The task is to find the share of Zn replaced by Cu at which ZnS (zinc blende) has a mean nearest-neighbour distance of 2.277 Å, to within 0.005 Å, using calculations with PBEsol in GPAW. Only 0, 25, 50, 75 and 100 % are available as settings for the runs, and any answer must be chosen from among them.

A first run at 0 % gives a value of 2.320 Å.

Since the first run already sat at an end of the range and came out too high, the search can only move the other way. 25 % gives 2.278 Å. This meets the target of 2.277 Å within the tolerance, and the search is complete.